## Pressure as a means of setting the density of ZrMn4Al8 (I4/mmm)

Using SIESTA 5.4.2 with vdW-DF-cx, we determine the pressure at which the density of ZrMn4Al8 (I4/mmm) comes to 4.84 g/cm³, allowing a tolerance of 0.01 g/cm³. Runs are limited to 0, 2, 4, 6 and 8 GPa, and no intermediate settings are available.

Starting at 0 GPa, we obtain 4.77 g/cm³. Physically, pressure raises the density. As the value so far is too low, the next run was made with 4 GPa, which yields 4.90 g/cm³. The last two results define a straight line that meets the target at about 2.2 GPa. At 2 GPa, the nearest setting available, the value is 4.84 g/cm³. The deviation from the target is now within the tolerance. In all, three runs were made.